**Finding a given in-plane Young's modulus within single layers**

This search looks for an in-plane Young's modulus of 27.8 N/m, within 5.0 N/m, among 10 single layers, calculating one candidate at a time with PET-MAD-S 1.6 in UPET.

Earlier calculations give the mean nearest-neighbour distance of each candidate:

| candidate | mean nearest-neighbour distance (Å) |
|---|---|
| Ga2TeSe | 2.5065 |
| In2TeSe | 2.7184 |
| SnSb2Te4 | 3.0650 |
| GeC | 1.8600 |
| Nb3SnS8 | 2.4939 |
| SnCl2 | 2.8659 |
| ZnCl2 | 2.4639 |
| Si4BrN4Cl3 | 1.9907 |
| Al2TeSe | 2.5225 |
| ZrS3 | 2.3359 |

For single layers, earlier results show mean nearest-neighbour distance and in-plane Young's modulus mostly moving in opposite directions. A larger mean nearest-neighbour distance therefore points to a lower in-plane Young's modulus.

For Ga2TeSe, the first candidate, the in-plane Young's modulus comes out as 63.0 N/m.

A larger mean nearest-neighbour distance should lower the result, so In2TeSe (2.7184 Å) follows and gives 45.6 N/m.

By a linear estimate from the last two results, the target lies near a mean nearest-neighbour distance of 2.9352 Å. The closest candidate left is SnCl2 (2.8659 Å), which yields 17.3 N/m.

After three runs, the search stops without a result. The results and the search rule place the wanted mean nearest-neighbour distance between 2.7184 Å and 2.8659 Å. None of the untried candidates lies in this interval. The nearest value came from SnCl2: 17.3 N/m.